To establish the biaxial strain in the (001) plane at which the Fermi velocity of MnAu2 (I4/mmm) equaled 7.71 ×10⁵ m/s to within 0.02 ×10⁵ m/s, a series of optB86b-vdW calculations was run in VASP. Only the settings 0, +0.8, +1.6 and +2.4 % were available for the calculations.

The starting point was 0 %, with a result of 7.75 ×10⁵ m/s. With the first result too high at an end of the available range, all remaining candidates lay on a single side. +1.6 % was tried next and gave 7.51 ×10⁵ m/s. Since the target fell between the values obtained at 0 % and +1.6 %, an intermediate run at +0.8 % followed and yielded 7.64 ×10⁵ m/s. Between 0 % and +0.8 %, two adjacent settings, the result crossed the target of 7.71 ×10⁵ m/s without either value falling within the tolerance. The nearest result, 7.75 ×10⁵ m/s, was obtained with 0 %. By linear interpolation, the target corresponded to about +0.29 %.